This entry tracks a search over pressure for Co3RuSi8 (R-3m). The target is a change in volume per atom of -1.993 % within 0.100 %, and each run uses PBEsol in VASP 6.6.1. We can run at 2, 4, 6 and 8 GPa, with nothing in between.

At 6 GPa, the first calculation returns -2.884 %.

This falls short of the target, but a single result does not fix the direction, so the second calculation is placed at 4 GPa. It comes out at -1.975 %.

That is within tolerance, so the search stops here.